This entry follows a search through 12 crystals that contain tantalum for a formation energy of −0.4980 eV/atom, within 0.0500 eV/atom. Each candidate is calculated in turn with PBE+D3(BJ), using GPAW. The table below gives the known mean atomic mass of each candidate.

| candidate | structure | mean atomic mass (u) |
|---|---|---|
| TaNbW2Se8 | Pmm2 | 106 |
| Ta2Re2Se3S5 | Pm | 94 |
| ScTaTe2O2 | P3m1 | 86 |
| ZrTaSnS6 | Cm | 65 |
| TaW3Te2Se6 | Pmm2 | 122 |
| Hf3TaSe7S | Cm | 108 |
| ZrHfTaS6 | Cm | 71 |
| ZrTaGe2O8 | Pmm2 | 45 |
| TaPtTe2Se2 | Pm | 132 |
| TaBiTe4 | Pmn2_1 | 150 |
| TaW2MoS8 | P-6m2 | 75 |
| TaPtTe4 | C2/m | 148 |

Earlier results for crystals that contain tantalum show that those with a higher mean atomic mass mostly have a higher formation energy. This helps decide which candidate to try next.

First up is TaNbW2Se8. Its formation energy comes out at −0.6880 eV/atom. Since that is too low, we pick TaW3Te2Se6, whose mean atomic mass is higher at 122 u. Its result is −0.4820 eV/atom. So this is the crystal we were looking for.